## Which pressure gives CaO (rock salt) the wanted band gap

At which pressure does the band gap of CaO (rock salt) reach 3.472 eV, within 0.005 eV? We answer this with PBEsol calculations in FLEUR. We can run the calculation at 0, 4, 8, 12 and 16 GPa, but not at any other setting.

The first run, at 0 GPa, gives 3.540 eV.

Run one was made at the edge of the available settings. Its value was too high, which leaves settings on one side only. Setting 8 GPa comes next and gives 3.495 eV.

The straight line through the last two results meets the target at roughly 12.1 GPa. Running at the nearest setting, 12 GPa, gives 3.472 eV.

That meets the target of 3.472 eV within the tolerance. The search ends after three runs.